## Screening crystals of space group R32 by formation energy

Among 9 crystals of space group R32, we look for one with a formation energy of -3.132 eV/atom, to within 0.100 eV/atom. Each candidate is calculated in turn, with r2SCAN in VASP 6.6.1.

We start from known values. Earlier calculations give the following volumes per atom:

```
candidate	volume per atom (Å³)
RbBe2BO3F2	12.5
MgGeO3	9.6
LaTi2BiO6	12.2
Na3LiTa4O12	11.6
Ag5Sn	18.2
Au5Sn	18.4
BaHfFe2O6	12.1
Cu5Sn	13.2
LaAl2InO6	10.5
```

The choice is guided by earlier results for crystals of space group R32, in which those with a larger volume per atom mostly have a higher formation energy.

Our first calculation, for Ag5Sn, gives 0.012 eV/atom.

Too high, so we move to a smaller volume per atom and try Na3LiTa4O12 (11.6 Å³), which gives -2.924 eV/atom.

The last two results, joined by a straight line, suggest a volume per atom of about 11.1 Å³. Nearest among the rest is LaAl2InO6 with 10.5 Å³, and it comes out at -3.060 eV/atom.

So this is the crystal we wanted, and the search ends here.